# Selecting from crystals of two elements by their Debye temperatures

Calculations with PET-OMAD-S, carried out in UPET for one candidate after another, are used to find which of 12 crystals of two elements has a Debye temperature of 358.3 K within 20.0 K.

The following table gives the mean atomic mass, known already, for all candidates.

| candidate | structure | mean atomic mass (u) |
|---|---|---|
| Ge7C | P-43m | 65.05 |
| MgO | wurtzite | 20.15 |
| CuAg3 | Cu3Au type | 96.79 |
| Nb3W | R-3m | 115.64 |
| Si7Ge | P-4m2 | 33.65 |
| CuW | P4/nmm | 123.69 |
| CdAu3 | Cu3Au type | 175.83 |
| LaCu | CsCl type | 101.23 |
| LiMg7 | P-6m2 | 22.13 |
| PtRu2 | CdI2 type | 132.41 |
| Zn3Au | Cu3Au type | 98.28 |
| MoO3 | ReO3 type | 35.99 |

For crystals of two elements, earlier results link a higher mean atomic mass to a lower Debye temperature in most cases. The choice of the next candidate follows this rule.

The first candidate is CdAu3, whose Debye temperature comes out at 138.2 K.

Since the value falls short of the target, the search moves to Nb3W, whose mean atomic mass of 115.64 u is lower. Its result is 237.2 K.

The linear estimate from the last two results is a mean atomic mass of about 42.01 u. Closest to this among those left is MoO3 at 35.99 u, giving 711.1 K.

According to a straight line through the two most recent results, the target corresponds to a mean atomic mass of about 95.29 u. Of the crystals not yet calculated, CuAg3, with 96.79 u, lies nearest, and it gives 262.5 K.

Being too low, the value points to a lower mean atomic mass. Accordingly, Ge7C (65.05 u) is calculated next, giving 344.4 K.

With this result inside the tolerance, the search among the crystals stops here.